# Target lattice parameter b for TiVMoN3 (Imm2): search over pressure

The aim is to find the pressure at which the lattice parameter b of TiVMoN3 (Imm2) reaches 4.1673 Å, within 0.0020 Å. This is determined by calculations with LDA in SIESTA. Runs can be performed at 0, 3, 6 and 9 GPa, and at no other setting.

Starting at 0 GPa, the calculation returns 4.1792 Å. It is known that pressure usually shortens the lattice parameters. As the value was too high, the search moved to 3 GPa, and the result was 4.1681 Å. The result agrees with the target of 4.1673 Å within the tolerance, so no further runs were made.